Task: find which of 13 crystals of space group C2/m has a mean nearest-neighbour distance of 2.6709 Å, within 0.0700 Å. The mean nearest-neighbour distance is calculated for one candidate at a time with PBEsol+D3(BJ) in SIESTA. For guidance, the mean atomic mass of each candidate is known and tabulated here.

| candidate | mean atomic mass (u) |
|---|---|
| In2Si2O7 | 36.2 |
| CsAg3S2 | 86.8 |
| In2Ge2O7 | 44.3 |
| O | 16.0 |
| MgCdH4O4 | 20.5 |
| Bi4AsSe4Br | 130.7 |
| Ga2O3 | 37.5 |
| ZnCdCl4 | 53.3 |
| Al2O3 | 20.4 |
| Bi4AsIO4 | 110.2 |
| Bi4AsTe4Br | 150.1 |
| CsCu3S2 | 64.6 |
| Lu2Si2O7 | 47.1 |

Guiding rule, from earlier results for crystals of space group C2/m: the mean atomic mass and the mean nearest-neighbour distance mostly rise together, so a higher mean atomic mass points to a larger mean nearest-neighbour distance.

The search begins with Ga2O3, for which the result is 1.8705 Å.

Since the result is below target, CsAg3S2 is chosen for its higher mean atomic mass of 86.8 u. It gives 2.6386 Å.

This crystal meets the target, and no further candidates need to be checked.